**Determination of the biaxial strain in its plane at which MoTe2 (single layer) attains a prescribed mean nearest-neighbour distance**

It is asked at which biaxial strain in its plane the mean nearest-neighbour distance of MoTe2 (single layer) reaches 2.7552 Å, within 0.0007 Å. The question is answered by calculations with WC in SIESTA. The settings open to calculation are restricted to -1.6, -0.8, 0, +0.8 and +1.6 %.

A first calculation is made at 0 %, giving 2.7497 Å. The value obtained so far is too low. Since stretching a crystal usually moves its atoms apart, the next run is made at +0.8 %, which gives 2.7535 Å. The change was in the right sense but insufficient. A run further on, at +1.6 %, follows and yields 2.7572 Å. Between +0.8 % and +1.6 %, which are adjacent among the available settings, the result passes through the target of 2.7552 Å. Neither setting, however, gives a value within the tolerance. The nearest value, 2.7535 Å, is found at +0.8 %, and a straight line between the two results meets the target at about +1.17 %.

The following table records all of the runs described above, in chronological order.

```
strain (%)  mean nearest-neighbour distance (Å)
0                                        2.7497
0.8                                      2.7535
1.6                                      2.7572
```